This page records a search among 8 sheets that contain selenium for an interlayer binding energy of 0.298 J/m² (tolerance 0.006 J/m²). Each candidate was calculated individually with PBE+D3(BJ) as implemented in the unnamed code.

For each candidate, the layer spacing has already been calculated. These values are collected below.

| candidate | form | layer spacing (Å) |
|---|---|---|
| GaInSe2 | parallel, Se over a hollow | 8.17 |
| WSeS | parallel, S over a hollow | 6.26 |
| ZnSnSe2 | parallel, Se over Zn | 7.86 |
| InSe | turned 180°, Se over Se | 9.09 |
| HfSe2 | turned 180°, Se over a deeper Se | 6.20 |
| BiSbSe3 | parallel, Se over Se | 10.46 |
| GaSe | turned 180°, Se over Ga | 7.99 |
| GeSeS | parallel, Se over Ge | 5.99 |

The selection is guided by earlier results for sheets that contain selenium: in these, a larger layer spacing mostly goes with a lower interlayer binding energy. A first calculation on WSeS yields 0.536 J/m². The value lies above the target. InSe, whose layer spacing is larger at 9.09 Å, is therefore calculated next and gives 0.188 J/m². The last two results define a straight line. It reaches the target at a layer spacing of about 8.20 Å. Among those left, GaInSe2 is closest, at 8.17 Å, and gives 0.295 J/m². This is the crystal that was looked for, and the search concludes after three runs.